We search 12 lead-doped crystals for a substitution energy of 5.3 eV, within 0.1 eV, calculating one candidate at a time with r2SCAN in the unnamed plane-wave code.

Known from earlier work, the change in volume per atom of each candidate is shown below.

| candidate | crystal structure | defect | change in volume (%) |
|---|---|---|---|
| Pt2WMo | Pmm2 | Pb-doped, cell of 32 atoms | 1.550 |
| Al3Rh2Ru | P4/mmm | Pb-doped, cell of 24 atoms | 3.387 |
| Ti | P6/mmm | Pb-doped, cell of 36 atoms | 0.753 |
| Sr4SnO6 | R-3c | Pb-doped, cell of 44 atoms | 0.959 |
| In2Si2O7 | Fd-3m | Pb-doped, cell of 44 atoms | 1.438 |
| Mg2InAgTe4 | I-42m | Pb-doped, cell of 40 atoms | 1.080 |
| InPt7 | Fm-3m | Pb-doped, cell of 32 atoms | 0.804 |
| Cu5Au3Sn8 | P2/m | Pb-doped, cell of 32 atoms | 0.707 |
| Ba5Ga5Sn | P-6m2 | Pb-doped, cell of 44 atoms | 0.139 |
| Mg2AgPd | P4/mmm | Pb-doped, cell of 32 atoms | 2.147 |
| MgO2 | Pa-3 | Pb-doped, cell of 48 atoms | 4.120 |
| In5P3N2 | R3m | Pb-doped, cell of 30 atoms | 1.288 |

Previous work on lead-doped crystals shows that their changes in volume per atom and substitution energies mostly increase together, which guides the selection.

The calculation for Pb-doped Cu5Au3Sn8, the first candidate, gives 0.2 eV. This is too low, so a crystal with a larger change in volume per atom is next: Pb-doped MgO2, with 4.120 %. It gives 5.4 eV. The search stops here, since this crystal meets the requirement. It took two runs.